A target density of 12.52 g/cm³, with a tolerance of 0.01 g/cm³, is set for Pd (fcc). The required biaxial strain in the (001) plane is located by calculations with LDA in GPAW 26.7.0. No settings other than -3, -2, -1 and 0 % can be used for runs.

The initial calculation is performed at 0 % and yields 12.46 g/cm³. Because stretching a crystal usually lowers its density, and the value so far is too low, the search was moved to −2 %. A value of 12.60 g/cm³ was found. From a straight line through the two most recent results, the target is expected near −0.9 %. At −1 %, the closest available setting, 12.53 g/cm³ is obtained. The target of 12.52 g/cm³ is thereby met within the tolerance. No further runs are needed.